The search looks among 10 crystals of space group Pmmm for one with a volume per atom of 16.176 Å³, to within 0.500 Å³. Candidates are calculated one after the other with PBE in VASP.

For each candidate, the mean atomic mass is already known:

| candidate | mean atomic mass (u) |
|---|---|
| Al3GaCu2 | 46.29 |
| Hf2NbVSi4 | 76.65 |
| CoNiRu2 | 79.94 |
| Ta3Si5 | 85.41 |
| ScAlIn2N4 | 44.70 |
| MnCo3 | 57.93 |
| Zr5Nb | 91.50 |
| Si2SnCO8 | 26.24 |
| Ce4Cu2AgAu | 124.05 |
| Fe2CoAu | 91.90 |

In earlier results for crystals of space group Pmmm, mean atomic mass and volume per atom have mostly risen together, a higher mean atomic mass going with a larger volume per atom. This helps decide which candidate to try.

The search starts with ScAlIn2N4, whose volume per atom comes out as 11.649 Å³.

The value falls short of the target. Next is Hf2NbVSi4, which has a higher mean atomic mass (76.65 u), and it gives 16.033 Å³.

With this result the target is met, and the search among the crystals is complete.